### The biaxial strain in the (0001) plane that gives AlN (wurtzite) a chosen elastic constant C33

Task: find the biaxial strain in the (0001) plane at which the elastic constant C33 of AlN (wurtzite) reaches 373.8 GPa, within 3.0 GPa. Calculations with PBEsol in Quantum ESPRESSO answer this. Runs are possible only at -1, -0.5, 0, +0.5 and +1 %.

At -1 %, the first result is 386.4 GPa.
Already at an end of the range, the first run gave a value that is too high. That leaves settings on one side only. Next is -0.5 %, which gives 371.9 GPa.
Close enough to 373.8 GPa. The search stops after two runs.
By interpolation between runs, about -0.566 % would give exactly 373.8 GPa.